We have 14 crystals of space group Fmm2. We want one whose minimum direct gap is 4.677 eV, give or take 0.200 eV. Candidates are calculated one by one with PBE in GPAW.

We start from known values. Earlier calculations give the volume per atom listed here for each candidate.

```
candidate,volume per atom (Å³)
Al2Ga2Sb3As,28.33
Na2SnI3Br3,46.16
Ca2Cd2SbAsI2,42.24
Li3PSe2S2,21.72
Si3CO8,15.93
Mg2Zn2TeSe3,26.73
Cs2SnI3Br3,44.43
HfSi3O8,21.06
K2Au2I3Br3,40.21
Rb2SnI3Br3,42.08
Zn2Pb2TeSe3,32.40
Cs2Au2IBr5,38.59
ZrSi3O8,21.06
AlGaIn2As4,26.39
```

We use a rule from earlier results for crystals of space group Fmm2. A larger volume per atom usually comes with a smaller minimum direct gap. This guides the choice.

Start with Zn2Pb2TeSe3. The calculated minimum direct gap is 0.723 eV. The result is below the target. We move to Si3CO8, with a smaller volume per atom of 15.93 Å³. Its result is 5.290 eV. This is above the target. Next comes HfSi3O8, whose volume per atom is larger: 21.06 Å³. It gives 4.797 eV. This is the crystal we were looking for.